### Search over share of Sn replaced by Ge for a set Debye temperature in Si3Sn (Fmm2)

For Si3Sn (Fmm2), the share of Sn replaced by Ge is varied until the Debye temperature comes within 5.00 K of 389.71 K. All runs use r2SCAN in the unnamed plane-wave code. Only 0, 33.3, 66.7 and 100 % can be used as settings.

At 33.3 %, the first result is 417.54 K. Too high. A single run cannot show the direction, so 100 % is tried next. It gives 482.53 K.

A linear estimate from the last two runs puts the target near 5 %. The run is made at 0 %, the closest available setting. The result is 391.56 K. This is within tolerance. The search ends at 0 %, with 391.56 K, after three runs.

All runs described above are listed below in the order they were made.

| share replaced (%) | elastic Debye temperature (K) |
|---|---|
| 33.3 | 417.54 |
| 100 | 482.53 |
| 0 | 391.56 |